At which biaxial strain in the (001) plane does the density of SiGeO4 (Cmmm) reach 5.17 g/cm³, within 0.01 g/cm³? Calculations with PET-OMAD-S in UPET should answer this. Calculations can be done at 0, +0.8, +1.6 and +2.4 % and at no other setting.

The first run, at 0 %, gives 5.29 g/cm³. The value so far is too high. Since stretching a crystal usually lowers its density, the next setting to try is +0.8 %. It gives 5.23 g/cm³. A linear estimate from the last two points puts the target near +1.60 %. We run the closest available setting, +1.6 %, and get 5.17 g/cm³. Good enough. The search is finished.